Search among sheets that contain tellurium for a target ionisation energy

Which of 9 sheets that contain tellurium has an ionisation energy of 5.35 eV, within 0.03 eV? The ionisation energy is calculated with rSCAN in GPAW, one candidate at a time. Geometries come from a prior relaxation with PBE. The table gives the band gap of every candidate from earlier calculations.

```
candidate	band gap (eV)
Bi3SbTe6	1.06
Bi2Te3	1.20
Ga6Te2Se3S	2.00
Ga3TeS2	2.05
Ga6Te2SeS3	2.08
Ga3TeSeS	2.06
HfTeSe	0.17
Sb2Te3	0.86
Ga3TeSe2	1.96
```

Among sheets that contain tellurium, those with a larger band gap have mostly had a higher ionisation energy in earlier results, and the search uses this.

1. First candidate: Ga3TeSe2. Its ionisation energy comes out as 5.92 eV.
2. The value lies above the target, so Bi3SbTe6 is chosen for its smaller band gap, 1.06 eV. It yields 5.53 eV.
3. Drawing a straight line through the two most recent results points to a band gap of roughly 0.64 eV. Among the candidates left, Sb2Te3 lies closest, at 0.86 eV, and its calculation returned 5.23 eV.

No crystal met the search. The wanted band gap, inferred from the results and the rule guiding the search, lies between 0.86 eV and 1.06 eV. No remaining candidate has a value in that range. The result nearest to it was Sb2Te3's, 5.23 eV.